## Dependence of the band gap of Ba3SrO4 (Pm-3m) on strain along [001] under uniaxial stress

The strain along [001] under uniaxial stress is varied until the calculated band gap of Ba3SrO4 (Pm-3m) comes within 0.007 eV of 2.171 eV. All runs use PBE in FLEUR MaX-R8.1. No settings other than 0, +1.5, +3 and +4.5 % are accessible to calculation.

Starting at 0 %, the calculation gives 2.194 eV. At the limit of the range the value obtained was higher than required. The search therefore moves inward to +3 %, for which the calculation gives 2.127 eV. A straight line through the last two runs reaches the target at about +1.0 %. The nearest available setting, +1.5 %, gives 2.158 eV. The target value, 2.171 eV, falls between the results for 0 % and +1.5 %, which are neighbouring settings. Neither result lies within the tolerance, and the search therefore found no suitable setting. The setting +1.5 % comes closest, with 2.158 eV, and a linear estimate places the target near +1.0 %.